## Searching crystals of two elements for a target elastic constant C11

We search 10 crystals of two elements for an elastic constant C11 of 597.4 GPa within 9.0 GPa, running PBEsol in the unnamed plane-wave code for one candidate after another.

For each candidate, the mean nearest-neighbour distance is already known from previous calculations:

```
candidate  structure  mean nearest-neighbour distance (Å)
In4C3           R-3m                                 2.22
Sc2O3            R-3                                 2.05
Al3Rh       P6_3/mmc                                 2.50
Nb3Te4        P6_3/m                                 2.79
In2Pd         P4/mmm                                 2.80
NbAs       NiAs type                                 2.62
AlCu8         I4/mmm                                 2.52
NbCu       NiAs type                                 2.45
MoB2        P6_3/mmc                                 1.93
Pt7Sn          Fm-3m                                 2.80
```

Previous results for crystals of two elements show mean nearest-neighbour distance and elastic constant C11 moving in opposite directions in most cases, with a larger mean nearest-neighbour distance usually paired with a lower elastic constant C11. This guides the selection.

First, Nb3Te4 is calculated, giving an elastic constant C11 of 105.5 GPa. Too low. The next candidate, MoB2, has a smaller mean nearest-neighbour distance of 1.93 Å and gives 594.5 GPa. This crystal meets the target of 597.4 GPa within tolerance, so the search stops.